Cu2NF (P-4m2): finding the biaxial strain in the (001) plane that gives the wanted density

To find the biaxial strain in the (001) plane at which the density of Cu2NF (P-4m2) comes to 5.57 g/cm³, give or take 0.02 g/cm³, I did a series of PBE runs in SIESTA. The only settings available for runs are -1.5, 0, +1.5 and +3 %.

The first run, at 0 %, gives 5.50 g/cm³. The result so far is too low. Since stretching a crystal usually lowers its density, I moved to -1.5 %, which gives 5.61 g/cm³. Result of the search: no setting fits. 5.57 g/cm³ falls between the results for the neighbouring settings -1.5 % and 0 %, outside the tolerance of both. Closest is -1.5 % (5.61 g/cm³). A straight line through the two results crosses the target at about -1.0 %.